Our question concerns BaSn2PbO6 (P4/mmm): which strain along [001] under uniaxial stress yields a minimum direct gap of 1.414 eV within 0.007 eV? We proceed by running WC calculations in SIESTA. We take the structures as relaxed with r2SCAN, a separate method from the one behind the tabulated values. Since calculations could be done at -0.5, 0, +0.5 and +1 % only, the question must be answered among these values.

We begin at 0 % and obtain 1.457 eV.
The value is above the target. With only one point we cannot tell the direction, so we try +0.5 % as well, which gives 1.411 eV.
This is within the tolerance, so the search ends here.
If we interpolate between the runs, we find that precisely 1.414 eV corresponds to about +0.467 %.